Among 10 crystals of space group P3m1, a crystal is sought whose effective hole mass equals 0.263 mₑ, within 0.020 mₑ. Each candidate is calculated in turn with PBE in GPAW. The crystal structures were relaxed beforehand with LDA. The following table lists the band gap of each candidate, known from earlier calculations.

\begin{tabular}{lr}
\hline
candidate & band gap (eV) \\
\hline
Mg3ZnO4 & 2.190 \\
YScGaN3 & 0.759 \\
InBN2 & 0.873 \\
Mg3ZnSe4 & 2.047 \\
Al3SbAsP & 0.489 \\
B6Sb5P & 0.587 \\
GaInN2 & 0.468 \\
Zn4SeS3 & 1.831 \\
YGaBiN3 & 0.462 \\
AlGa2N3 & 2.606 \\
\hline
\end{tabular}

Guided by earlier results for crystals of space group P3m1, in which a larger band gap mostly came with a larger effective hole mass, the search picks its candidates accordingly.

1. The first candidate is Mg3ZnSe4, with a calculated effective hole mass of 0.430 mₑ.
2. Too high a result leads to InBN2, a candidate with a smaller band gap (0.873 eV). The calculation gives 0.404 mₑ.
3. This is too high, so a crystal with a smaller band gap comes next: YGaBiN3, whose band gap is 0.462 eV. It gives 0.270 mₑ.

In total three runs were needed to find the crystal that was looked for.